### Finding the strain along [0001] under uniaxial stress that gives GaInO3 (R-3) a chosen minimum direct gap

For GaInO3 (R-3), we look for the strain along [0001] under uniaxial stress at which the minimum direct gap comes to 1.870 eV, within 0.007 eV. Each run is a calculation with PBEsol in Quantum ESPRESSO. Calculations are available only at the following settings: -0.8, 0, +0.8 and +1.6 %.

The first run, at 0 %, gives 1.920 eV. Too high, then. One result alone does not show the direction, so the next run is at +0.8 %. The result is 1.872 eV. This lies close enough to the target, and we stop here.